## The biaxial strain in the (0001) plane required for a chosen volume per atom in Al2PN (P3m1)

The task is to find the biaxial strain in the (0001) plane that puts the volume per atom of Al2PN (P3m1) at 14.760 Å³, with a tolerance of 0.040 Å³. We calculate with PBEsol, using GPAW. The available settings are -2, -1, 0, +1 and +2 %. There are no runs at any other setting.

We start at 0 %. That gives 15.008 Å³.

The value so far is too high. Since stretching a crystal usually gives it more volume, the next setting to try is −1 %, on the side that this points to. It gives 14.785 Å³.

That is close enough to 14.760 Å³, within the tolerance, so the search ends after two runs.